The target is an ionisation energy of 7.564 eV, within 0.200 eV, and the candidates are 11 films that contain oxygen. Calculations with PBE in VASP are run for one of them at a time. Earlier calculations give the band gap of each candidate, as listed below.

```
candidate	crystal structure	film	band gap (eV)
MgZn2O3(010)	Cmc2_1	17.0 Å	1.60
Rb2O(10-11)	R-3m	18.2 Å	0.27
LaCuO2(11-20)	R-3m	7.7 Å	2.07
TaNbO5(100)	Pmn2_1	5.8 Å	2.31
Mg5ZnO6(100)	C2/m	6.4 Å	2.93
LiAlO2(11-20)	R-3m	7.1 Å	3.25
In2WO6(001)	P4_2/mnm	4.8 Å	0.89
CaWO4(001)	I4_1/a	5.8 Å	4.26
HfO2(100)	C2/m	6.3 Å	3.14
Ag2O(111)	Pn-3m	5.6 Å	0.69
AlNO4(100)	I-4	4.6 Å	3.00
```

In earlier results for films that contain oxygen, the band gap and the ionisation energy mostly rise together: a larger band gap tends to come with a higher ionisation energy. This informs which candidate we take. For Mg5ZnO6(100), the first candidate, the ionisation energy is 5.080 eV. That is too low, so we turn to a crystal with a larger band gap: LiAlO2(11-20), whose band gap is 3.25 eV. It gives 5.666 eV. The result falls short of the target. Next comes CaWO4(001), with a larger band gap of 4.26 eV, and it gives 7.551 eV. With this crystal the target of 7.564 eV is met, and the search ends after three runs.